**The biaxial strain in the (010) plane at which Ir3Te5Se (Cm) attains a chosen density**

The aim here is to find the biaxial strain in the (010) plane at which Ir3Te5Se (Cm) has a density of 10.242 g/cm³ to within 0.020 g/cm³. We address this with PBE in VASP. Runs are available at -1.6, -0.8, 0, +0.8 and +1.6 % and at no other settings.

At 0 %, the starting point, the result is 10.016 g/cm³. The value so far is too low. Since stretching a crystal usually lowers its density, the next run moved to −0.8 %, which gave 10.125 g/cm³.

The linear estimate based on the last two runs is about −1.66 %. Running at −1.6 %, the nearest setting on offer, gives 10.235 g/cm³. This is close enough to 10.242 g/cm³ to satisfy the tolerance, and the search stops at this point.